Adjusting pressure to reach a target mean nearest-neighbour distance in CoRuSi4 (R-3m)

For CoRuSi4 (R-3m), the pressure is varied until the mean nearest-neighbour distance comes to 2.3140 Å within 0.0040 Å, with each run calculated by PET-OMat-S in UPET 0.3.1. At present, the calculations can be carried out at 0, 5, 10, 15 and 20 GPa only.

The search begins at 20 GPa, which gives 2.2785 Å.
At present the value is too low. Physics tells us that pressure usually brings the atoms closer together, so 15 GPa comes next. Its result is 2.2946 Å.
Next, 10 GPa is chosen as the setting nearest to 9.0 GPa, where a straight line through the last two runs meets the target. It gives 2.3135 Å.
Being within the tolerance, this result concludes the search.